The task is to find, among 10 crystals that contain tungsten, a crystal whose mean nearest-neighbour distance is 2.4500 Å within 0.0300 Å. Each candidate is calculated in turn with PET-MAD-S 1.6, using UPET.

Each candidate's mean atomic mass is available in advance, and the values are set out below.

```
candidate  structure  mean atomic mass (u)
CsLiWO4          I-4                  55.4
WSiGeO6           P2                  42.3
HfWO5           Pmm2                  63.2
TaW3            P2/m                 183.1
W3PN2            R32                 101.8
AlW2Mo3           Pm                 113.8
ZrTa4W3C8        R3m                  91.4
WMoB8           Pmmm                  36.6
WP           WC type                 107.4
TaAl6W          C2/m                  65.8
```

Earlier results for crystals that contain tungsten show that those with a higher mean atomic mass mostly have a larger mean nearest-neighbour distance. We use this to guide the choice. We begin with WSiGeO6, and its mean nearest-neighbour distance is found to be 1.6905 Å. Since the value is too low, we choose AlW2Mo3, with a higher mean atomic mass of 113.8 u, and obtain 2.7025 Å. A linear estimate from the last two results points to a mean atomic mass of roughly 96.0 u. Among those not yet tried, ZrTa4W3C8 lies nearest with 91.4 u, and we obtain 2.2054 Å. The straight line through the last pair of results reaches the target at a mean atomic mass of about 102.4 u. We therefore take W3PN2, whose mean atomic mass is 101.8 u, and find 2.1942 Å. This result for W3PN2 runs against the rule of thumb, showing that other things besides the mean atomic mass matter. The search continues. Since the value is too low, we choose WP, with a higher mean atomic mass of 107.4 u, and obtain 2.4588 Å. With this result we have found the crystal sought, and the search ends.